**Zr2Pb3O7 (I4/mmm): pressure required for a given volume per atom**

Question: at which pressure does the volume per atom of Zr2Pb3O7 (I4/mmm) reach 15.78 Å³, within 0.06 Å³? Answered by calculations with revPBE in the unnamed code. Only the settings 0, 3, 6 and 12 GPa are available for calculation.

First result, at 6 GPa, is 15.09 Å³. The value is too low. Given that pressure lowers the volume per atom, the appropriate next setting is 0 GPa. The run with 0 GPa gives 15.75 Å³. That meets the target of 15.78 Å³ within the tolerance, so no further run is needed.